## The formation energy of crystals that contain hafnium and a search for a target value

We have 12 crystals that contain hafnium to choose from. We want one with a formation energy of -0.7044 eV/atom, give or take 0.1000 eV/atom. Each candidate is calculated in turn with PBEsol in the unnamed plane-wave code. First, the volume per atom of every candidate. Earlier calculations give these values:

| candidate | structure | volume per atom (Å³) |
|---|---|---|
| HfTi3Se5O3 | Pmm2 | 18.7 |
| HfTiV2O8 | P1 | 10.6 |
| HfTi3Mn4 | Fmmm | 13.5 |
| Sr2HfTaO6 | I4/m | 13.2 |
| MgHfO3 | P4mm | 13.6 |
| BaHfAl2O6 | R32 | 10.7 |
| HfBeSi | P6_3/mmc | 13.8 |
| HfTiSi2 | P4/mmm | 17.4 |
| Hf3Au4 | R-3 | 18.7 |
| HfSiGe2O8 | Cmm2 | 9.8 |
| Hf2SiGeSe2 | P-4m2 | 17.9 |
| Hf2Ti5IrSi8 | Pm | 14.9 |

Earlier results for crystals that contain hafnium show that those with a larger volume per atom mostly have a higher formation energy. We use this to guide the choice.

The first candidate is HfTiSi2. Its formation energy comes out as -0.5115 eV/atom.

That is too high. So next we pick a crystal with a smaller volume per atom: Hf2Ti5IrSi8, at 14.9 Å³. It gives -0.7665 eV/atom.

This is the crystal we were looking for.